Matching a desired band gap within a set of crystals of space group P-42m that contain arsenic

This search goes through 8 crystals of space group P-42m that contain arsenic to find one with a band gap of 1.183 eV within 0.020 eV. The calculations use HSE06@PBE in GPAW, one crystal at a time. The crystal structures used here had been relaxed beforehand with PBEsol. The following table lists the candidates together with their known mean atomic mass.

```
candidate   mean atomic mass (u)
AlGaIn2As4                  78.3
AlGa2InAs4                  72.6
Ga4SbAs2P                   72.7
Al4SbAs2P                   51.3
B4Sb2AsP                    49.1
B4SbAs2P                    43.2
AlGaB2As4                   52.3
Al2GaBAs4                   54.3
```

The choice of candidates is guided by earlier results for crystals of space group P-42m that contain arsenic, in which a higher mean atomic mass mostly came with a smaller band gap.

The search begins with AlGaIn2As4. Its calculated band gap is 0.950 eV. To bring the value up, we go to a lower mean atomic mass. The candidate AlGa2InAs4, at 72.6 u, gives 1.186 eV. This crystal is the one sought, and the search ends with two runs in total.